Which of the crystals of three elements has the elastic constant C13 we need

The question was which of 11 crystals of three elements has an elastic constant C13 of 168.5 GPa, to within 5.0 GPa. I calculated the elastic constant C13 for one candidate at a time with PET-MAD-S 1.6 in UPET. The candidates' mean nearest-neighbour distances, from calculations done earlier, are set out in this table:

```
candidate,structure,mean nearest-neighbour distance (Å)
K2AgF4,I4/mmm,2.277
Ba2MgBr6,P-3m1,3.020
AlGa4As5,R3m,2.455
Mg5Te3Se2,R-3m,2.856
SrPdP,P6_3/mmc,2.686
Ru4SiGe3,R3,2.416
Cs3IBr2,P-6m2,3.706
Al5As4P,I-4m2,2.437
W2Ge3C5,I-4m2,1.986
TaNbRu2,P4/mmm,2.713
Al4CuIr,I422,2.552
```

Past results for crystals of three elements show the mean nearest-neighbour distance and elastic constant C13 moving in opposite directions for the most part, with a larger mean nearest-neighbour distance generally meaning a lower elastic constant C13. That shaped the order of the search.

For AlGa4As5, the first candidate, the elastic constant C13 came out as 29.6 GPa. That is too low, so the next candidate had a smaller mean nearest-neighbour distance: W2Ge3C5, at 1.986 Å. It gave 168.7 GPa. This crystal fits the target, so no further candidates needed checking.